This part asks at which biaxial strain in the (001) plane the in-plane stress of Sr2HfTiO6 (P4/mmm) comes to 5.737 GPa, with a tolerance of 0.700 GPa. To answer this, calculations were run with PBEsol in VASP 6.6.1. No settings other than -2, -1, +1 and +2 % can be used in the calculations.

The search starts at −2 %, where the result is −9.146 GPa. The current result is too low. From physics it is known that more stretching needs more tensile stress. Following this, the next run used −1 % and gave −4.323 GPa. The last two results suggest, using a straight line, that the target lies at about +1.1 %. The run at +1 %, the nearest available setting, gives 3.862 GPa. Since the last step was in the right direction but too small, the next run is made at +2 %. The value there is 7.311 GPa. No setting gives a result within the tolerance. The settings +1 % and +2 % are next to each other, and the target of 5.737 GPa falls between their results. Of the two, +2 % comes closest with 7.311 GPa, and a linear interpolation places the target at roughly +1.5 %.